**Picking out one of the crystals that contain barium by its mean nearest-neighbour distance**

Using VASP with r2SCAN, I went through 11 crystals that contain barium one at a time to find one with a mean nearest-neighbour distance of 2.11 Å, within 0.03 Å.

For reference, the mean atomic mass of each candidate, known beforehand:

```
candidate,structure,mean atomic mass (u)
Ba2ZrTaO6,P4/mmm,64.3
BaCdAsF,P4/nmm,85.9
BaNiO2,Cmcm,57.0
Ba2MnWO6,Fm-3m,60.9
BaSr2Nb3O9,P-3m1,49.0
BaTiO3,I4/m,46.6
Ba2SrSi6N2O12,P3,32.6
BaPd2,cubic Laves,116.7
BaSrTi2O6,P4/mmm,41.7
BaCuTe2,P4/nmm,114.0
BaGa5,P6/mmm,81.0
```

Guide for the choice: in earlier results for crystals that contain barium, those with a higher mean atomic mass mostly also have a larger mean nearest-neighbour distance.

First candidate: Ba2MnWO6. Its mean nearest-neighbour distance comes out at 2.15 Å. That's too high, so next is a crystal with a lower mean atomic mass: BaSr2Nb3O9, at 49.0 u. It gives 2.19 Å. Against the rule of thumb, BaSr2Nb3O9 moved away from the target. Mean atomic mass is a guide, not the whole story. Since the result is above the target, we look for a lower mean atomic mass. BaSrTi2O6, at 41.7 u, gives 2.13 Å. This result fits, so this crystal is the answer and the search ends.